## Finding the shear strain between [010] and [001] that gives NiCuPd4Sn2 (Pmmm) a target mean nearest-neighbour distance

At which shear strain between [010] and [001] does the mean nearest-neighbour distance of NiCuPd4Sn2 (Pmmm) reach 2.6983 Å, within 0.0006 Å? We answer this with HSE06 calculations in the unnamed plane-wave code. Keep in mind that runs are possible only at 0, +1.5, +3 and +4.5 %.

We start at +4.5 % and obtain 2.6880 Å. With the first run at one end of the range giving too low a value, the search can only continue toward the other end. The next step is +1.5 %, which yields 2.6984 Å. The target is met at +1.5 %, where the result is 2.6984 Å. In all we needed two runs.